The goal is a band gap of 0.72 eV, within 0.10 eV. We test 11 crystals that contain bromine one by one, using r2SCAN in GPAW 26.7.0.

Known values of mean nearest-neighbour distance from earlier calculations:

| candidate | structure | mean nearest-neighbour distance (Å) |
|---|---|---|
| Cu3AgBr4 | P-43m | 2.50 |
| Cu2H3BrO3 | R-3m | 1.35 |
| Cs3HBr2 | P-6m2 | 3.50 |
| CsPbIBr2 | P4/mmm | 3.26 |
| Li2IBr | P4/mmm | 2.88 |
| CsGeBr2Cl | Cm | 2.74 |
| Na2BrN | P-6m2 | 2.43 |
| InBr3 | R-3c | 2.71 |
| Cu2BrCl | P3m1 | 2.35 |
| Cs2SnBr5Cl | I4mm | 2.86 |
| Cs2InAgBr6 | Fm-3m | 2.96 |

The choice follows a trend from earlier results for crystals that contain bromine: where the mean nearest-neighbour distance is larger, the band gap is mostly larger.

For Cs3HBr2, the first candidate, the band gap is 3.24 eV.

Too high, so a crystal with a smaller mean nearest-neighbour distance is tried: Cu3AgBr4, at 2.50 Å, which gives 0.78 eV.

The result is close enough to 0.72 eV, so this is the crystal looked for.